# Searching crystals of space group I4mm for a given maximum lasting d-shell moment

We have 11 crystals of space group I4mm, and we want the one whose maximum lasting d-shell moment comes to 3.278 μB, give or take 0.080 μB. Each candidate gets its own PBEsol+DMFT calculation in w2dynamics. The crystal structures were relaxed beforehand with r2SCAN, and these calculations start from those structures. The DMFT results are for the paramagnetic state at 600 K.

From earlier calculations, we already know the maximum instantaneous d-shell moment of each candidate:

| candidate | max. instantaneous moment of a d shell (μB) |
|---|---|
| Ta4Cr3RuN4 | 1.9 |
| Ca3HfMoO7 | 1.9 |
| SrRhGe3 | 1.1 |
| Ca3HfCrO7 | 2.3 |
| Ta2V2Si4As3P | 1.8 |
| V2MnGaCo4 | 3.5 |
| MnAlRe | 1.9 |
| Ta2V2Si4AsP3 | 1.8 |
| SrNiGe3 | 1.0 |
| Nb2V2Si4As3P | 1.8 |
| Ti2V2Si4As3P | 1.8 |

To choose the next candidate, we lean on earlier results for crystals of space group I4mm, which show that those with a larger maximum instantaneous d-shell moment mostly have a larger maximum lasting d-shell moment.

We begin with Ta2V2Si4As3P. The calculation gives 0.096 μB. As the result falls short of the target, V2MnGaCo4, with a larger maximum instantaneous d-shell moment of 3.5 μB, is calculated next and gives 3.321 μB. This is the crystal we were looking for, so the search ends here.